### Tuning the strain normal to the plane of MgGeO3 (Cmcm) by biaxial strain in the (100) plane

The question considered here is the biaxial strain in the (100) plane at which MgGeO3 (Cmcm) attains a strain normal to the plane of −0.11 %, with a tolerance of 0.02 %. Calculations with r2SCAN, carried out in the unnamed code, are used to answer it. Calculations are available only at -1, -0.5, +0.5 and +1 %.

Starting at −1 %, the calculation gives 0.25 %.

A crystal that is stretched in a plane usually gets thinner across it, as is known. As the value so far is too high, the search continues with −0.5 %, which produces 0.12 %.

On a linear estimate from the last two points, the target would be met at about +0.38 %. A run at +0.5 %, the nearest setting available, gives −0.11 %.

The value is thus close enough to the target of −0.11 %, and the search concludes.